# Cs4TaBiCl12 (R-3m): biaxial strain in the (0001) plane required for a given effective hole mass

The question was at which biaxial strain in the (0001) plane the effective hole mass of Cs4TaBiCl12 (R-3m) would be 3.161 mₑ, with a tolerance of 0.020 mₑ. It was answered by runs with PBE in the unnamed plane-wave code. At no setting other than -1, -0.5, 0, +0.5 and +1 % was a run possible.

A first calculation at 0 % yielded 3.353 mₑ.

The result exceeded the target, but one run alone did not indicate the direction. A second run at -0.5 % gave 3.255 mₑ.

A straight line through the last two runs reached the target at about -0.98 %. The nearest available setting, -1 %, gave 3.167 mₑ.

With this value inside the tolerance, the search was complete after three runs.